**Screening crystals of space group P312 by mean nearest-neighbour distance**

The runs below search 13 crystals of space group P312 for one with a mean nearest-neighbour distance of 1.9070 Å, within 0.0400 Å. Candidates are taken in turn, and each is calculated with PET-OMAD-S in UPET.

The following table lists the candidates together with their mean atomic masses, which were available beforehand.

| candidate | mean atomic mass (u) |
|---|---|
| LiNiClO6 | 21.9 |
| LiPdClO6 | 27.2 |
| NbAl7Rh3W | 64.5 |
| LiPtClO6 | 37.1 |
| V6SbN2 | 50.6 |
| CuAuSn2 | 124.5 |
| Ta6CN2 | 125.1 |
| CaLiAlF6 | 20.9 |
| V6PN2 | 40.5 |
| PbSbAsO6 | 55.5 |
| ScGaCu2O4 | 38.2 |
| TiAl7Rh3W | 60.8 |
| TiAl10W | 41.8 |

For crystals of space group P312, earlier results show that the mean atomic mass and the mean nearest-neighbour distance mostly rise together, with a higher mean atomic mass usually meaning a larger mean nearest-neighbour distance. This pattern guided which candidates were tried.

The first candidate is LiPdClO6, which gives 1.7837 Å. Being below the target, this calls for a higher mean atomic mass. The next candidate is therefore ScGaCu2O4, whose mean atomic mass of 38.2 u leads to 1.8829 Å. That result matches the target of 1.9070 Å, so this crystal is the one that was sought.